For ZnGeO3 (R-3), the biaxial strain in the (11-20) plane was sought at which the minimum direct gap equalled 2.613 eV to within 0.020 eV. The minimum direct gap was calculated with PBEsol using the unnamed plane-wave code. No settings other than -1.5, 0, +1.5 and +3 % could be used for the runs.

A first calculation was carried out at 0 % and gave 2.534 eV. The result fell short of the target. With only one run, the direction of change was not yet known, so a further run was made at -1.5 %, which gave 2.602 eV. The value was within the tolerance, so the search concluded after two runs.